### Biaxial strain in the (100) plane as a control parameter for the in-plane stress of CoPdPt2Si4 (Pm)

Calculations with PBE in VASP are used to locate the biaxial strain in the (100) plane at which CoPdPt2Si4 (Pm) has an in-plane stress of −2.6 GPa, within 0.6 GPa. Calculations are available only at -2, -1, +1 and +2 %.

Beginning at +2 %, the calculation returns 5.4 GPa.

It is known that more stretching needs more tensile stress. Given a result that is too high, the search continued with −1 %, which gave −2.9 GPa.

The result is close enough to −2.6 GPa to lie within the tolerance, so the search stops here.

By interpolation between the runs, the setting for exactly −2.6 GPa is about −0.89 %.